Determination of the biaxial strain in the (001) plane at which NaF (rock salt) attains a target band gap

Calculations with HSE06@PBE in GPAW were used to find the biaxial strain in the (001) plane that brings the band gap of NaF (rock salt) to 8.652 eV within 0.020 eV. All crystal structures were relaxed beforehand with PBEsol. The computed settings are restricted to -1.6, -0.8, 0, +0.8 and +1.6 %.

A first run was made at 0 %. It gives 8.512 eV. This is below the target. A single run does not show which direction to take, so a second run was made at -1.6 %, giving 8.658 eV. This meets the target within the tolerance, so the search terminates. Exactly 8.652 eV is expected at about -1.534 %, as interpolated between the runs.